We look for a crystal with a surface energy of 0.183 J/m², give or take 0.030 J/m², among 10 films with (11-20) faces. The surface energy is computed for one candidate after another, with PBEsol in GPAW. Earlier calculations give the mean nearest-neighbour distance of each candidate, listed below.

```json
[
  {"candidate": "SiGeC(11-20)", "crystal structure": "P3m1", "film": "9.9 Å", "mean nearest-neighbour distance (Å)": 1.97},
  {"candidate": "Si3C(11-20)", "crystal structure": "R3m", "film": "6.7 Å", "mean nearest-neighbour distance (Å)": 1.99},
  {"candidate": "GaIn2As3(11-20)", "crystal structure": "P3m1", "film": "4.2 Å", "mean nearest-neighbour distance (Å)": 2.50},
  {"candidate": "VGaC2(11-20)", "crystal structure": "R3m", "film": "4.9 Å", "mean nearest-neighbour distance (Å)": 1.87},
  {"candidate": "Cd2SeS(11-20)", "crystal structure": "R3m", "film": "4.2 Å", "mean nearest-neighbour distance (Å)": 2.48},
  {"candidate": "MgHgSe2(11-20)", "crystal structure": "R3m", "film": "10.7 Å", "mean nearest-neighbour distance (Å)": 2.56},
  {"candidate": "Ga3SbAs2(11-20)", "crystal structure": "P3m1", "film": "6.2 Å", "mean nearest-neighbour distance (Å)": 2.49},
  {"candidate": "HgZnTe2(11-20)", "crystal structure": "R3m", "film": "4.4 Å", "mean nearest-neighbour distance (Å)": 2.61},
  {"candidate": "KCrS2(11-20)", "crystal structure": "R-3m", "film": "5.4 Å", "mean nearest-neighbour distance (Å)": 2.47},
  {"candidate": "Cd3TeSeS(11-20)", "crystal structure": "P3m1", "film": "6.5 Å", "mean nearest-neighbour distance (Å)": 2.56}
]
```

In earlier results for films with (11-20) faces, the ones whose mean nearest-neighbour distance is larger mostly have a surface energy that is lower, so the mean nearest-neighbour distance is a useful guide here. To start, we calculate Ga3SbAs2(11-20) and get 0.628 J/m². The result is too high, so the next mean nearest-neighbour distance should be larger. HgZnTe2(11-20) has 2.61 Å. It gives 0.193 J/m². This is the crystal we were looking for, so the search stops here.